The lattice parameter a of CoSi2 (fluorite) is to be brought to 5.325 Å, within 0.003 Å, by a suitable choice of pressure. The calculations use PET-OMat-S in UPET. For this question the available settings are 0, 2, 4 and 8 GPa. No other values can be computed.

The result of the first run, at 0 GPa, is 5.357 Å. Here the value is too high, and pressure usually shortens the lattice parameters. This points to 2 GPa as the next setting, which yields 5.341 Å.

A straight line through the last two runs reaches the target at about 4.0 GPa. The nearest available setting is 4 GPa, which gives 5.325 Å. The result lies within the tolerance, and the search stops here.